**A beginner's guide to choosing among crystals of space group Pmmm by Drude plasma energy**

Our question: among 13 crystals of space group Pmmm, which one has a Drude plasma energy of 7.2 eV, to within 0.1 eV? Each candidate is calculated separately with PBEsol in the unnamed code.

From earlier calculations, we already know the Fermi velocity of each candidate. They are listed here.

| candidate | mean Fermi velocity (×10⁵ m/s) |
|---|---|
| TiCu2Mo | 3.7 |
| TiTaGe2 | 3.9 |
| IrRuWMo | 6.1 |
| TiNbCu2 | 3.9 |
| Ta2CoNi | 4.0 |
| Ag3Pt | 7.8 |
| PtIrWMo | 4.9 |
| PtRu3 | 4.8 |
| NiCu3 | 4.8 |
| TiTaCu2 | 4.0 |
| TiTaAl2 | 4.2 |
| CoNiMo2 | 3.6 |
| AlCu3 | 10.1 |

A useful pattern from earlier results: among crystals of space group Pmmm, a higher Fermi velocity mostly comes with a higher Drude plasma energy. We will use this as a guide. To begin, we take TiCu2Mo, which gives 6.2 eV. We are below the target, so we go to IrRuWMo, whose Fermi velocity of 6.1 ×10⁵ m/s is higher. This gives 7.8 eV. A linear estimate from the last two results suggests a Fermi velocity of about 5.2 ×10⁵ m/s. Among the crystals still left, PtIrWMo is nearest, at 4.9 ×10⁵ m/s. Its result is 6.2 eV. The search is now finished, and it has not found the crystal we were after. From the rule behind the search and the values computed so far, the Fermi velocity should fall between 4.9 ×10⁵ m/s and 6.1 ×10⁵ m/s. Checking the remaining candidates shows that none of them is in this range. The nearest result came from IrRuWMo, at 7.8 eV.